**Al2S3 (Cc): setting the minimum direct gap by biaxial strain in the (001) plane**

The question is which biaxial strain in the (001) plane brings the minimum direct gap of Al2S3 (Cc) to 2.678 eV, within 0.008 eV. Calculations with PBEsol in GPAW answer it. The available settings are -4.5, -3, -1.5 and 0 %. No others can be run.

First setting: 0 %. Result: 2.849 eV. The first setting lay at the edge of the range. The resulting value was too high. The search could only continue in one direction. It continued with −3 %. The value there is 2.753 eV. A straight line through the last two results points to roughly −5.3 %. The next run uses −4.5 %, the nearest setting. It yields 2.682 eV. This is within the tolerance. The search ends.